The strain along the line at right angles to a shortest lattice vector under uniaxial stress at which ZrSn3S8 (single layer) attains a given minimum direct gap

A search was made for the strain along the line at right angles to a shortest lattice vector under uniaxial stress at which the minimum direct gap of ZrSn3S8 (single layer) equals 1.240 eV to within 0.004 eV, using PBE as implemented in GPAW. Only the settings -1.5, -0.75, 0, +0.75 and +1.5 % can be examined, as the runs are restricted to these values.

At 0 %, the initial run yields 1.213 eV. To learn how the value responds, a second run at +1.5 % follows the first, too low, result. It gives 1.164 eV.

The straight line connecting the two latest results crosses the target at about -0.83 %, and the nearest available choice, -0.75 %, gives 1.241 eV. That result falls within the tolerance, which brought the search to an end.